Finding a crystal with a given defect formation energy among germanium vacancies

The task: among 11 germanium vacancies, find one with a defect formation energy of 9.469 eV, give or take 0.500 eV. Each candidate is calculated separately with r2SCAN, using the unnamed plane-wave code. Earlier calculations give the outward shift of the neighbours for each candidate, as listed here.

\begin{tabular}{lrrr}
\hline
candidate & crystal structure & defect & mean outward shift of neighbours (Å) \\
\hline
SiGeSn2 & P3m1 & Ge vacancy (next to 3 Si and 1 Sn), cell of 31 atoms & -0.512 \\
Si5Ge7Sn2 & Imm2 & Ge vacancy (site 2 of 4), cell of 27 atoms & -0.456 \\
Si5Ge4Sn & Imm2 & Ge vacancy (next to 2 Ge and 2 Si), cell of 49 atoms & -0.286 \\
GeSn & zinc blende & Ge vacancy, cell of 31 atoms & -0.328 \\
Si2GeC & P3m1 & Ge vacancy, cell of 35 atoms & -0.388 \\
Ti3GeO8 & C2/m & Ge vacancy, cell of 47 atoms & 0.192 \\
TiPdGe & P-62m & Ge vacancy (next to 6 Pd and 3 Ti), cell of 26 atoms & -0.189 \\
GeSnO4 & P2/c & Ge vacancy, cell of 23 atoms & 0.135 \\
Si3Ge7C4 & R3m & Ge vacancy (site 5 of 7), cell of 41 atoms & -0.354 \\
Ge2SiN4 & Pm & Ge vacancy (site 1 of 4), cell of 41 atoms & 0.020 \\
GePb3C2 & P3m1 & Ge vacancy, cell of 23 atoms & -0.344 \\
\hline
\end{tabular}

Among germanium vacancies, a larger outward shift of the neighbours has mostly gone with a higher defect formation energy in earlier results, which tells us where to look.

First up is the Ge vacancy in Si2GeC, with a result of -0.803 eV. Since the result is too low, the Ge vacancy in GeSnO4 comes next. Its outward shift of the neighbours of 0.135 Å is larger. The calculation gives 12.074 eV. Drawing a straight line through the last two points, we expect the target near an outward shift of the neighbours of 0.029 Å. The closest candidate left is the Ge vacancy in Ge2SiN4, at 0.020 Å. Its result is 9.166 eV. This crystal meets the target, and we have found it after three runs.